The aim is to find the biaxial strain in the (001) plane that brings the mean nearest-neighbour distance of Fe3Co4Pd (Pm) to 2.451 Å, within 0.001 Å. This is done by a sequence of calculations with EAM in LAMMPS 22 Jul 2025. The settings open to calculation are restricted to -1.5, -0.75, 0, +0.75 and +1.5 %.

A first calculation is made at 0 %, giving 2.444 Å.

Because the current result is too low and stretching a crystal usually moves its atoms apart, the search proceeds to +1.5 %. The value found there is 2.451 Å. This value lies within the tolerance of the target, so the search is concluded after two runs.